Which of 10 crystals of space group I4/mmm that contain hydrogen reaches an elastic constant C11 of 90.1 GPa, within 4.0 GPa? To answer this, the elastic constant C11 is computed with PET-OMAD-S in UPET for one candidate at a time. As a starting point, the workflow draws on earlier calculations of the mean nearest-neighbour distance, listed here for every candidate.

```
candidate  mean nearest-neighbour distance (Å)
Ca2HgH6                                   2.07
Hf3TiH8                                   1.96
Ca2CdH6                                   2.07
HfH2                                      2.03
Ca2ZnH6                                   1.96
Li2PdH4                                   1.80
ZrH2                                      2.06
Ba2HgH6                                   2.23
Zr3TiH8                                   1.97
Sr2HgH6                                   2.14
```

For crystals of space group I4/mmm that contain hydrogen, a larger mean nearest-neighbour distance has mostly been found together with a lower elastic constant C11 in earlier results. The search uses this to decide which candidate to calculate next.

The first calculation, for Zr3TiH8, yields 156.5 GPa. This is too high, so the next candidate should have a larger mean nearest-neighbour distance. The choice is Sr2HgH6, whose mean nearest-neighbour distance is 2.14 Å, and it gives 74.7 GPa. Since the result lies below the target, a crystal with a smaller mean nearest-neighbour distance is taken next: Ca2HgH6, at 2.07 Å, which gives 89.5 GPa. This crystal is therefore the one the search was looking for, and the search ends after three runs.